Goal: find the share of N replaced by P at which the density of AlGa2N3 (I-4m2) equals 4.880 g/cm³ to within 0.080 g/cm³. Method: r2SCAN calculations in the unnamed code. Only the following settings can be used in a run: 0, 16.7, 50, 83.3 and 100 %.

The first run, at 100 %, gives 3.525 g/cm³. The result of the first run, made at the edge of the range of settings, was below the target. This leaves settings on one side only. Of these, 50 % is run next, with the result 4.287 g/cm³. The linear estimate from the last two runs is about 11 %. At 16.7 %, the nearest available setting, the result is 4.847 g/cm³. No further runs are needed, because this value is within the tolerance. In total, the search took three runs.